**Screening crystals that contain zirconium for a target volume per atom**

Which of the 9 crystals that contain zirconium reaches a volume per atom of 10.5 Å³, within 0.2 Å³? We answer this by calculating candidates one at a time with SevenNet-0 in SevenNet.

For each candidate we already know the mean atomic mass, as shown below.

```
candidate          mean atomic mass (u)
Ce2ZrZnO6 (Fm-3m)                  53.3
Zr2CS (P6_3/mmc)                   56.6
ZrNb3N4 (Pm-3m)                    53.2
ZrSnPb2O6 (Fm-3m)                  72.0
ZrNbO4 (P-4m2)                     41.4
Zr3AlIn2 (P4/mmm)                  88.4
ZrSeO (P4/nmm)                     62.1
ZrNb3N4 (P-6m2)                    53.2
SrZrAl2O6 (R32)                    32.9
```

We let earlier results guide the search. For crystals that contain zirconium, those with a higher mean atomic mass have mostly shown a larger volume per atom.

We started with ZrNb3N4 (Pm-3m), which gives 11.4 Å³. Since the value is too high, we picked ZrNbO4, which has a lower mean atomic mass of 41.4 u. The result is 11.4 Å³. Too high. We therefore moved to a lower mean atomic mass and took SrZrAl2O6, with 32.9 u. It yields 10.5 Å³. SrZrAl2O6 meets the target with 10.5 Å³, after three runs.